The aim of this search is a volume per atom of 14.081 Å³ within 0.200 Å³ among 15 crystals that contain nickel. The volume per atom of each candidate was calculated individually with PET-OMat-S in UPET.

The table below gives the known mean atomic mass for every candidate.

| candidate | mean atomic mass (u) |
|---|---|
| Cd3NiS4 (Amm2) | 65.52 |
| Ti4NiPt3Si4 (P-43m) | 78.98 |
| NiAg (P-3m1) | 83.28 |
| CeNi2Si2 (I4/mmm) | 62.74 |
| Co2Ni (Cm) | 58.85 |
| Zr2FeNi3 (R-3m) | 69.06 |
| NiBiO3 (P4mm) | 63.13 |
| FeNi2Au (Pmma) | 92.55 |
| Al2Ni (P2_1/m) | 37.55 |
| Ni2CN (P4/mmm) | 35.85 |
| Ni2Pd2PtSi3 (Pm) | 76.20 |
| Co4Ni2Cu5Pt (Pmm2) | 72.16 |
| FeNi3Si2 (Amm2) | 48.02 |
| Ni3RuSi4 (Pm) | 48.69 |
| Al3Ni2Au3 (P4mm) | 98.66 |

Among crystals that contain nickel, a higher mean atomic mass has mostly gone with a larger volume per atom in earlier results, and I chose candidates accordingly.

Starting with Co2Ni, I obtain 10.783 Å³. Because this is too low, I picked Ni2Pd2PtSi3 next, with a higher mean atomic mass (76.20 u). The calculation yields 13.981 Å³. This crystal is therefore the one I was looking for.